For MgZnO2 (R-3m), which biaxial strain in the (0001) plane gives a minimum direct gap of 2.06 eV, within 0.01 eV? I find out by running PBE calculations in Quantum ESPRESSO 7.5. You can choose among -2, -1, 0, +1 and +2 %, since these are the settings at which runs can be done.

At 0 %, the first result is 2.11 eV. Since the result is too high and one run shows no direction, I add a run at -2 %. It gives 2.19 eV. The linear estimate from the last two runs is about +1.2 %. I use +1 %, the nearest available setting, which gives 2.06 eV. That is within the tolerance, which ends the search.